Crystals of three elements screened for a target minimum optical phonon frequency

We seek, among 11 crystals of three elements, a crystal with a minimum optical phonon frequency of 81 cm⁻¹. A deviation of 5 cm⁻¹ is accepted. Each candidate is calculated separately with PET-MAD-S 1.6, using UPET. Below, the candidates appear with their known mean atomic mass.

```
candidate	structure	mean atomic mass (u)
ScTaC2	R-3m	62.5
Ba4AlSn3	Pmm2	116.6
InB3Sb4	Pm	79.3
TaAlN	P4/nmm	74.0
Ba3Al2In2	Immm	99.4
LiAl2Cu	P-3m1	31.1
TaWO4	I-4m2	71.5
La2CdPd2	P4/mbm	120.6
ZrWC2	Pmm2	74.8
AlAg2Pd	F-43m	87.3
GaAlN2	P-4m2	31.2
```

The choice is guided by a trend. For crystals of three elements, those with a higher mean atomic mass mostly show a lower minimum optical phonon frequency.

A first calculation, for InB3Sb4, gives a minimum optical phonon frequency of 44 cm⁻¹.

The result lies below the target. We therefore turn to a crystal with a lower mean atomic mass: ScTaC2, at 62.5 u. Its value is 151 cm⁻¹.

A straight line through the two latest results suggests a mean atomic mass of about 73.5 u. Since TaAlN lies nearest, at 74.0 u, it is calculated next. The value is 81 cm⁻¹.

With this result the target is met. The search ends here.